At which strain along [1-100] under uniaxial stress does the band gap of GaIn3Se4 (P3m1) come to 0.890 eV? The tolerance is 0.020 eV. To answer this, I ran r2SCAN+D4 calculations in the unnamed plane-wave code. The atomic positions and cells were relaxed with PBE+D3(BJ) beforehand. Runs are possible only at the following settings: -2.4, -1.2, 0, +1.2 and +2.4 %.

The search begins at 0 %. Here the result is 0.745 eV. The first result is too low. It is not yet clear which way to go. To find out, a run at -1.2 % follows. It gives 0.826 eV. A straight line through the last two runs reaches the target at about -2.1 %. The nearest available setting is -2.4 %. It gives 0.896 eV. This result is within the tolerance of the target. The search ends here.